This section searches for the pressure that gives ZnS (wurtzite) a volume per atom of 17.503 Å³, with a tolerance of 0.080 Å³. All runs use LDA, as implemented in GPAW 26.7.0. The available settings are limited to 0, 2.5, 5 and 10 GPa.

The first run, at 2.5 GPa, gives 17.965 Å³. Given that pressure lowers the volume per atom and that the present value is too high, the next run uses 10 GPa. Its result is 16.814 Å³. From a linear estimate through the last two points, the target lies at about 5.5 GPa. The run at the nearest available setting, 5 GPa, gives 17.538 Å³. This run is within the tolerance, and the search concludes after three runs.